We want a crystal with a density of 9.610 g/cm³, give or take 0.200 g/cm³, from a set of 14 crystals of space group P4mm. Each candidate gets its own r2SCAN calculation in the unnamed plane-wave code.

Already known for all candidates is the mean atomic mass, listed below.

| candidate | mean atomic mass (u) |
|---|---|
| ZrTiNb2N4 | 48 |
| AgBiO2 | 87 |
| Fe5Co2Ni2Pt | 71 |
| W2Si3Ge | 87 |
| Hf2Si2SeS | 87 |
| Cs2Ca2AsP | 75 |
| TiAlRhRu | 70 |
| Sr2Cu2SeSF2 | 56 |
| Hf2V2SiGe | 93 |
| TaNbRu3W | 127 |
| Ti3SiCN3 | 28 |
| ZrTaNb2N4 | 64 |
| TiCuAgRu | 80 |
| YbZrWO6 | 60 |

Earlier results for crystals of space group P4mm show that those with a higher mean atomic mass mostly have a higher density. We use this to choose the next candidate. The first candidate is YbZrWO6. Its density comes out at 7.329 g/cm³. The value falls short, so we pick TiCuAgRu, with a higher mean atomic mass of 80 u. Its result is 9.120 g/cm³. The last result sits below the target. Next comes AgBiO2, with its higher mean atomic mass of 87 u, and it gives 9.314 g/cm³. Drawing a straight line through the last two results, the target should lie near a mean atomic mass of 98 u. The closest remaining candidate is Hf2V2SiGe (93 u), which gave 9.611 g/cm³. That fits the target of 9.610 g/cm³. The crystal is found after four runs.